For ZnF2 (rutile), the question is which pressure gives a density of 5.5 g/cm³ within 0.1 g/cm³. Each run is a PET-MAD-S 1.6 calculation in UPET 0.3.1. Calculations are available only at 0, 4, 8 and 16 GPa.

The first run, at 8 GPa, gives 5.3 g/cm³. The value so far is too low. Since pressure raises the density, the next run uses 16 GPa, which gives 5.5 g/cm³. With this run the target of 5.5 g/cm³ is reached within the tolerance, after two runs in all.